Calculations with WC in SIESTA are used to find the pressure at which HfSiO4 (I4_1/amd) has a band gap of 5.323 eV, to within 0.010 eV. The geometries were taken from an earlier relaxation with PBEsol. No settings other than 0, 3, 6 and 12 GPa were considered in the runs.

The search is started at 0 GPa, which gives 5.197 eV. The first run was made at the extreme setting and gave a value that is too low, so only settings on one side remain. The next run, at 3 GPa, gives 5.262 eV. A linear estimate from the last two runs places the target at about 5.8 GPa, so the nearest available setting, 6 GPa, is used. It gives 5.324 eV. This is within the tolerance, and the search is ended.